Among 11 crystals of space group R3, we search for one with a band gap of 3.820 eV within 0.100 eV. Candidates are computed one by one using HSE06 in VASP. Before the present calculations, each structure was relaxed with PBE. Each candidate's mean atomic mass, available beforehand, is tabulated below.

```
candidate	mean atomic mass (u)
TaNbAg2O6	58.56
CaSc2ZrO6	31.72
TiCd2GeO6	44.13
ZnCdGeSnO6	46.51
MgCdPb2O6	64.71
La2AlGaSe6	84.84
MgCdGe2O6	37.80
MnSnTe3	111.29
MgCdSn2O6	47.01
ScGaIn2O6	44.03
AlBi3O6	74.99
```

The choice of candidates relies on a trend from earlier results for crystals of space group R3: a higher mean atomic mass mostly goes with a smaller band gap.

We begin with CaSc2ZrO6, obtaining 6.078 eV.

Next is MgCdPb2O6, whose mean atomic mass of 64.71 u is higher. Its result is 1.537 eV.

A straight line through the last two results puts the target at a mean atomic mass of about 48.12 u. Closest among those left is MgCdSn2O6 (47.01 u), which gives 3.225 eV.

Following a straight line through the last two results points to a mean atomic mass of roughly 40.77 u. The nearest candidate, MgCdGe2O6 with 37.80 u, gives 3.978 eV.

Linear estimation from the latest pair suggests a mean atomic mass near 39.73 u, so ScGaIn2O6 (44.03 u) is next, yielding 3.761 eV.

The result matches the target of 3.820 eV, so this crystal is the one sought.